Which biaxial strain in the (001) plane gives Li2CdSnS4 (Pmn2_1) a band gap of 3.633 eV within 0.020 eV? Runs with PBE0@PBE in GPAW answer this. Geometries come from a relaxation with PBEsol. Of all settings, only 0, +1.2, +2.4 and +3.6 % can be used for runs.

Run 1 at 0 %: 3.744 eV. With the value from the extreme setting too high, the search moves inward to +1.2 %, which gives 3.645 eV. The search is complete after two runs, as this result lies within tolerance.